Which of 9 point defects in crystals that contain zirconium has a defect formation energy of -1.83 eV, within 0.20 eV? The defect formation energy is calculated with PBE+D3(BJ) in GPAW, one candidate at a time.

The table lists the maximum shift of a host atom of each candidate from earlier calculations.

| candidate | crystal structure | defect | max. shift of a host atom (Å) |
|---|---|---|---|
| ZrTiS4 | P-3m1 | Ti vacancy, cell of 23 atoms | 0.099 |
| ZrHfSe4 | P-3m1 | Zr interstitial, cell of 25 atoms | 0.121 |
| ZrBr3 | P6_3/mcm | Br vacancy, cell of 23 atoms | 0.152 |
| ZrTi2S6 | P-3m1 | S vacancy (site 1 of 3), cell of 35 atoms | 0.031 |
| Zr2TeSeS2 | P3m1 | Se-on-Te antisite, cell of 24 atoms | 0.240 |
| ZrTiAs2Br2 | P2/m | Ti vacancy, cell of 23 atoms | 0.643 |
| ZrSnSe2S2 | Pm | O interstitial, cell of 25 atoms | 1.323 |
| ZrTaS4 | P2/m | Ta-on-Zr antisite, cell of 24 atoms | 0.079 |
| ZrNCl | R-3m | Zr interstitial, cell of 25 atoms | 0.136 |

The choice is guided by earlier results. For point defects in crystals that contain zirconium, a larger maximum shift of a host atom mostly means a lower defect formation energy.

We start with the Se-on-Te antisite in Zr2TeSeS2, which gives -0.69 eV.

The result is above the target, so we pick a crystal with a larger maximum shift of a host atom. This is the Ti vacancy in ZrTiAs2Br2, with 0.643 Å. It yields 1.45 eV.

Contrary to the rule of thumb, the Ti vacancy in ZrTiAs2Br2 moved the result away from the target. The maximum shift of a host atom does not account for everything. More candidates follow. Since the result is too high, the next choice is the O interstitial in ZrSnSe2S2, with a larger maximum shift of a host atom of 1.323 Å. The calculation gives -2.00 eV.

Its result lies within the tolerance of the target value, -1.83 eV. This crystal is the one sought.